Among 14 crystals that contain lanthanum, we look for a density of states near the Fermi level of 0.230 states/eV per atom. Anything within 0.040 states/eV per atom will do. The density of states near the Fermi level comes from PBEsol calculations in Quantum ESPRESSO, done for one candidate after another.

Each candidate's mean atomic mass is known in advance. The table gives it:

\begin{tabular}{lr}
\hline
candidate & mean atomic mass (u) \\
\hline
LaYFe2O6 (I-42m) & 44 \\
La2Hg (I4/mmm) & 159 \\
LaRu3SiSb (P-6m2) & 99 \\
La2VCuS6 (Fm-3m) & 58 \\
LaTaZn2N4 (I-4m2) & 63 \\
La2ScFeO6 (P4/mmm) & 47 \\
KLaRuSnO6 (F-43m) & 49 \\
LaFe2BiO6 (R32) & 56 \\
La2MnSiO6 (P4/mmm) & 46 \\
KLaNb2O6 (P4/mmm) & 46 \\
LaFeS3 (cubic perovskite) & 58 \\
LaY (WC type) & 114 \\
NaLaTi2Se6 (P4/mmm) & 73 \\
La2GaNi2As (Imm2) & 90 \\
\hline
\end{tabular}

Among crystals that contain lanthanum, a higher mean atomic mass mostly goes with a higher density of states near the Fermi level. This guides our choice. We start with LaRu3SiSb. The result is 0.827 states/eV per atom. Since the value exceeds the target, the next candidate should have a lower mean atomic mass. This is La2VCuS6, at 58 u, which yields 0.553 states/eV per atom. Above the target, so the next candidate should have a lower mean atomic mass. La2MnSiO6, at 46 u, gives 0.211 states/eV per atom. We have found the crystal we were looking for. The search is over.